**Search over share of Zn replaced by Mg for a given shear modulus of ZnS (zinc blende)**

The question addressed here is at which share of Zn replaced by Mg the shear modulus of ZnS (zinc blende) comes to 22.3 GPa, allowing a deviation of 0.6 GPa. Calculations with PBEsol, run in VASP 6.6.1, are used to answer it. Because runs are possible only at 0, 25, 50, 75 and 100 %, any setting outside this list lies beyond what the data set can address.

The search begins at 50 %, where the result is 24.2 GPa. The value is above the target. Since one run alone does not tell in which direction to go, a second one follows at 25 %, giving 27.8 GPa. That step moved away from the target. The search therefore turns to the other side, and the run at 75 % yields 21.0 GPa. No setting met the tolerance. 50 % and 75 % are neighbouring settings whose results lie on either side of the target of 22.3 GPa, but neither comes close enough. The closer of the two is 75 %, with 21.0 GPa, and a straight line between the two results reaches the target at about 65 %.